# Searching among crystals of space group R-3m for a prescribed elastic constant C13

Among 9 crystals of space group R-3m, the aim is an elastic constant C13 of 57 GPa (tolerance 5 GPa). Candidates are calculated one by one using PET-OMat-S in UPET. For each candidate, the mean nearest-neighbour distance is known from earlier calculations and is listed below.

| candidate | mean nearest-neighbour distance (Å) |
|---|---|
| V2SiC | 2.1726 |
| Ni3Ag2P | 2.4232 |
| Ta2SiC | 2.3224 |
| Nb2SiC | 2.3396 |
| MgFeO2 | 2.1475 |
| Zr5Si2C3 | 2.4132 |
| Ti2Al3 | 2.8327 |
| Sc3In2N5 | 2.2873 |
| YTaP2Cl2 | 2.5935 |

The choice of the next candidate follows a trend seen in earlier results for crystals of space group R-3m: a larger mean nearest-neighbour distance mostly accompanies a lower elastic constant C13.

1. First, Ti2Al3 is calculated, yielding 40 GPa.
2. Too low: the next candidate needs a smaller mean nearest-neighbour distance. Ni3Ag2P, at 2.4232 Å, yields 113 GPa.
3. To lower the result, the search moves to a larger mean nearest-neighbour distance with YTaP2Cl2 (2.5935 Å), which gives 49 GPa.

Outcome of the search: no match. The guiding rule and the data so far call for a mean nearest-neighbour distance between 2.4232 Å and 2.5935 Å. No untried candidate lies in this window. Across three runs, the closest value, 49 GPa, was obtained for YTaP2Cl2.